**Finding a crystal with a given Debye temperature among crystals that contain niobium**

Here the question is which of 10 crystals that contain niobium reaches a Debye temperature of 246.6 K within 20.0 K, answered by calculating one candidate at a time with SevenNet-l3i5 in SevenNet 0.13.0. From earlier calculations, the volume per atom is already known for every candidate. These values are collected below.

| candidate | volume per atom (Å³) |
|---|---|
| Nb2VB6 (R-3m) | 8.963 |
| ZrNbSi2O8 (I-4m2) | 11.068 |
| Nb2GeC (P3m1) | 17.131 |
| TaNbC (P3m1) | 14.190 |
| HfNbCN (C2) | 11.702 |
| Sr2NbAlO6 (P4/mmm) | 12.501 |
| NbV2B6 (R-3m) | 8.468 |
| Nb8C5 (R-3m) | 13.627 |
| NbCrCN (P4/mmm) | 10.184 |
| TaNb2C3 (I4/mmm) | 11.372 |

The choice of candidates was guided by earlier results for crystals that contain niobium, in which those with a larger volume per atom mostly show a lower Debye temperature.

The first candidate is TaNb2C3, with a calculated Debye temperature of 601.2 K. Too high. A crystal with a larger volume per atom is chosen, Nb2GeC (17.131 Å³), and gives 254.3 K. This crystal is therefore the one sought, and the search ends here.